The task is to find, among 9 crystals of space group Cmc2_1 that contain phosphorus, one with a density of 9.38 g/cm³ (within 0.20 g/cm³). Candidates are calculated one by one using PBEsol in GPAW 26.7.0.

The mean atomic mass of every candidate is already known and listed below.

| candidate | mean atomic mass (u) |
|---|---|
| MoP2 | 52.63 |
| GaB2P3 | 30.71 |
| MoAsP | 67.28 |
| WP2 | 81.93 |
| Al3PN2 | 23.32 |
| BaSrCuP2 | 70.09 |
| Al3As2P | 43.63 |
| GaIn2P3 | 65.38 |
| AlGa2P3 | 43.23 |

We can use a trend seen before in crystals of space group Cmc2_1 that contain phosphorus: a higher mean atomic mass mostly comes with a higher density. It points to the next candidate. Candidate one is Al3PN2, which gives 2.96 g/cm³. The last result sits below the target. Next comes BaSrCuP2, with its higher mean atomic mass of 70.09 u, and it gives 4.43 g/cm³. That is too low, so next is a crystal with a higher mean atomic mass. This is WP2, at 81.93 u, and it gives 9.37 g/cm³. This is the crystal we were looking for, so the search stops here.